Target band gap: 9.0 eV, within 0.1 eV. Candidates: 10 crystals of three elements. Calculated one by one, Hartree-Fock, VASP 6.6.1. Relaxation was done separately, with HSE06. Table of candidates with their known mean atomic mass:

```
candidate,mean atomic mass (u)
BaCu2O2 (I4_1/amd),59
BaLi2O2 (I4_1/amd),37
Pt8SeS7 (P1),117
SnPb3F12 (P4/mmm),61
In2Ge2O7 (C2/m),44
AlGaSe2 (I4/mcm),64
Nb2MoO8 (Cmm2),37
AlAgO2 (P6_3/mmc),42
Ba3PbO4 (Amm2),85
ScAgO2 (P6_3/mmc),46
```

For crystals of three elements, a higher mean atomic mass mostly goes with a smaller band gap. That is from earlier results. We use it to pick the next candidate.

First calculation, SnPb3F12: 10.5 eV. The value is too high. With a higher mean atomic mass of 85 u, Ba3PbO4 is next and gives 9.0 eV. The crystal we looked for is found. The search ends.